The target is a density of 6.311 g/cm³ for Zr3NbO8 (I4/mmm), within 0.008 g/cm³. The setting to vary is the pressure. Each run uses PBE in the unnamed plane-wave code. The search is limited to the settings 0, 1.5, 3, 4.5 and 6 GPa.

At 6 GPa, the first run yields 6.381 g/cm³. The value so far is too high. We know that pressure raises the density. The next setting is therefore 4.5 GPa. It gives 6.344 g/cm³. From the last two runs, a straight line gives about 3.2 GPa. We take 3 GPa, the nearest setting. It returns 6.307 g/cm³. Target reached: at 3 GPa, the value is 6.307 g/cm³. The search needed three runs.

The runs are summarized in the following table. They appear in the order in which they were carried out.

| pressure (GPa) | density (g/cm³) |
|---|---|
| 6 | 6.381 |
| 4.5 | 6.344 |
| 3 | 6.307 |